Using SIESTA 5.4.2 with WC, I determine which of 8 crystals of space group P4/nmm that contain arsenic has a lattice parameter a of 4.4865 Å, to within 0.0300 Å, by calculating one candidate after another. The candidates and their known mean atomic masses:

```
candidate  mean atomic mass (u)
LaZn2SnAs                  92.7
LiBeAs                     30.3
NaFeAs                     51.3
NaMgAs                     40.7
LaZn2InAs                  91.9
LaFeAsO                    71.4
LaZn2GaAs                  82.9
LaZn2AlAs                  74.3
```

I guide the choice by a trend seen in earlier results for crystals of space group P4/nmm that contain arsenic: those with a higher mean atomic mass mostly have a larger lattice parameter a.

Run 1: LaZn2SnAs, with a lattice parameter a of 4.7288 Å. The last value is too high. I continue with LaZn2AlAs, whose mean atomic mass of 74.3 u is lower, and get 4.5010 Å. This is the crystal sought. The search is complete.